**Which pressure gives BiSe (rock salt) the mean nearest-neighbour distance I want**

To find the pressure at which the mean nearest-neighbour distance of BiSe (rock salt) comes to 3.0052 Å, give or take 0.0020 Å, I did a series of PBE+D4 runs in VASP 6.6.1. I have 0, 1, 2 and 3 GPa to choose from when setting up runs, and nothing in between.

Starting at 0 GPa, I get 3.0360 Å. The result so far is too high. Since pressure usually brings the atoms closer together, I moved to 2 GPa, which gives 3.0059 Å. That is within the tolerance, so the search ends here.